Matching a wanted ionisation energy among films with (010) faces

Which of 12 films with (010) faces has an ionisation energy of 6.108 eV, within 0.060 eV? We calculate the ionisation energy for one candidate at a time, with r2SCAN in GPAW. For each candidate, the band gap comes from earlier calculations. They are listed here.

| candidate | crystal structure | film | band gap (eV) |
|---|---|---|---|
| Al2AsN(010) | Cm | 7.1 Å | 0.9 |
| HfSiO4(010) | Cmmm | 6.6 Å | 2.7 |
| Ge6TeSe5(010) | Cm | 17.8 Å | 0.8 |
| Si5Sn(010) | Imm2 | 17.8 Å, H-capped | 0.7 |
| In3AsPN(010) | Cm | 8.1 Å | 1.1 |
| GeSnN2(010) | Ima2 | 3.8 Å | 1.2 |
| BaCSNCl(010) | P2_1/m | 9.3 Å | 4.5 |
| GaIn3Sb2As2(010) | Cm | 11.0 Å | 0.8 |
| Cd5Se2S3(010) | Cm | 4.2 Å | 2.4 |
| ZnCdSe2(010) | Pmc2_1 | 14.4 Å | 1.7 |
| MgCdHgTe3(010) | Imm2 | 4.6 Å | 2.0 |
| BiSeI(010) | Pnma | 8.5 Å | 2.2 |

Earlier results for films with (010) faces show a pattern. Those with a larger band gap mostly have a higher ionisation energy. This guides the choice of the next candidate. The search begins with Ge6TeSe5(010). The calculation gives 4.982 eV. Too low. BiSeI(010) has a larger band gap, namely 2.2 eV, so it comes next. It gives 6.124 eV. That is close enough to 6.108 eV. The search among the crystals ends here.